Calculations with MACE-MPA-0, run in MACE, are made one candidate at a time to find which of 14 crystals that contain rhenium reaches a Debye temperature of 577 K, within 10 K.

Below, the mean nearest-neighbour distance of each candidate is given as found in earlier calculations.

| candidate | mean nearest-neighbour distance (Å) |
|---|---|
| YRe2SiB (Cmcm) | 2.27 |
| Re2MoO9 (P4/mmm) | 1.90 |
| TiTaNb2Re4 (P2/m) | 2.70 |
| Re3Mo (Pmm2) | 2.77 |
| NbReW (Cmme) | 2.71 |
| NbReW (Cmmm) | 2.71 |
| Mn2CdReGe2 (Cccm) | 2.58 |
| ScRe6Ge6 (P6/mmm) | 2.60 |
| Y2Re4Si2BC (C2/m) | 2.24 |
| MgTaZnRe (F-43m) | 2.74 |
| Pt3Re (I4/mmm) | 2.77 |
| Re3MoO12 (Pmmm) | 1.89 |
| ReW2O9 (P-3m1) | 1.91 |
| ReW3 (P4_2/mmc) | 2.59 |

Within crystals that contain rhenium, those with a larger mean nearest-neighbour distance have mostly shown a lower Debye temperature in earlier results, and this guides the search.

First in line is ScRe6Ge6, with a calculated value of 273 K. The value falls short of the target, so the next choice is Re3MoO12, whose mean nearest-neighbour distance is smaller at 1.89 Å. Its result is 571 K. This is the crystal that was sought, and no further candidates need to be checked.